# Determination of the biaxial strain in the (001) plane required for a target in-plane stress in CaMgHfGe2 (Cmmm)

For CaMgHfGe2 (Cmmm), the biaxial strain in the (001) plane required to bring the in-plane stress to -3.5 GPa, within 0.3 GPa, was established by a series of PBEsol calculations with GPAW 26.7.0. Only the settings -2, -1, +1 and +2 % could be sampled in the calculations.

The search was started at +1 %, where 1.3 GPa was found. The value obtained so far was too high. Since more stretching needs more tensile stress, the search moved to -1 %, which gave -1.6 GPa. The target is reached at about -2.3 % according to a straight line through the last two results. At -2 %, the closest available setting, -3.3 GPa was found. Agreement within the tolerance was thereby reached after three runs, and the search was ended.